### Choice of share of Se replaced by Te for a required formation energy in Sb4Se3S3 (P2_1/m)

For Sb4Se3S3 (P2_1/m), which share of Se replaced by Te gives a formation energy of -0.2989 eV/atom within 0.0060 eV/atom? Calculations with PBE+D3(BJ) in VASP 6.6.1 answer this. We can run at 0, 16.7, 66.7, 83.3 and 100 % and at no other setting.

We begin at 100 % and get -0.2073 eV/atom.

The first run used a setting at the end of the range. Its result was too high. Only settings on one side remain. The next run uses 66.7 %. It gives -0.2408 eV/atom.

A linear estimate puts the target near 9 %. The run at 16.7 %, the nearest available, gives -0.3005 eV/atom.

The target was -0.2989 eV/atom. This result is within the tolerance, so the search stops.